## Selecting one of the crystals that contain tellurium by its mean nearest-neighbour distance

Among 12 crystals that contain tellurium, the aim is to find one whose mean nearest-neighbour distance is 2.87 Å, within 0.02 Å. Each candidate is calculated in turn with PBEsol using VASP 6.6.1. Below, each candidate is listed with its mean atomic mass, which is known beforehand.

```
candidate            mean atomic mass (u)
Li2Nb3TeS6 (Amm2)                    51.0
Mg2TeS (P6_3mc)                      52.1
Zn2TeS (P3m1)                        72.6
Cd5TeSe4 (Imm2)                     100.6
Na6Te2ClO8F (Fm-3m)                  32.0
ZrTe2 (CdI2 type)                   115.5
Ge6TeSe2S3 (P2/m)                    68.1
Hf5Te4 (I4/m)                       155.9
SnPb2TeSe2 (Immm)                   136.4
GeBi2Te2Se2 (R-3m)                  129.1
Zn3HgTeSe3 (Cm)                      95.2
Cd8Te3Se4S (P3m1)                   101.9
```

Among crystals that contain tellurium, a higher mean atomic mass has mostly gone with a larger mean nearest-neighbour distance in earlier results, and the search uses this as a guide.

Starting with Mg2TeS, the mean nearest-neighbour distance comes out at 2.53 Å.

To bring the value up, a crystal with a higher mean atomic mass is chosen: Cd8Te3Se4S, at 101.9 u. It gives 2.63 Å.

That is too low, so a crystal with a higher mean atomic mass comes next: SnPb2TeSe2, whose mean atomic mass is 136.4 u. It gives 3.03 Å.

Joining the last two results with a straight line points to a mean atomic mass of roughly 122.6 u. Of those left, GeBi2Te2Se2, at 129.1 u, is nearest. It gives 2.90 Å.

Since the value is too high, the search turns to a lower mean atomic mass, choosing ZrTe2 (115.5 u). It gives 2.88 Å.

That matches the target of 2.87 Å, and the search stops with this crystal.